A crystal with a chosen formation energy among crystals that contain molybdenum

We look for a crystal among 9 crystals that contain molybdenum with a formation energy of −0.44 eV/atom. A result within 0.02 eV/atom counts. Each candidate is calculated on its own with PBEsol in the unnamed plane-wave code.

Below is the volume per atom of each candidate. These numbers are from earlier calculations.

| candidate | structure | volume per atom (Å³) |
|---|---|---|
| WMo2S9 | P-3m1 | 24.88 |
| Zr2TiMoN4 | I-4m2 | 10.71 |
| TaWMoC3 | P3m1 | 10.45 |
| NbMo5 | P4/mmm | 15.65 |
| V3MoSi2 | Fmm2 | 13.28 |
| TaWMo2 | P2/m | 15.91 |
| TiMo8 | I4/mmm | 15.30 |
| HfMo3N4 | I4/mmm | 10.26 |
| Ta3Mo3C4N2 | P2 | 10.52 |

Earlier results for crystals that contain molybdenum show a trend. Those with a larger volume per atom mostly have a higher formation energy. I used this to choose the next candidate.

First we calculate NbMo5. It gives −0.06 eV/atom. The value is too high, so the next crystal needs a smaller volume per atom. We try Zr2TiMoN4 (10.71 Å³) and get −1.48 eV/atom. The last two results give a linear estimate of about 14.33 Å³ for the volume per atom. Among those left, TiMo8 is nearest, at 15.30 Å³. It gives −0.09 eV/atom. Fitting a straight line to the last two results, we expect the target at a volume per atom of about 14.14 Å³. The best match left is V3MoSi2, with 13.28 Å³. This gives −0.45 eV/atom. This is within the tolerance. So this crystal is the one, found after four runs.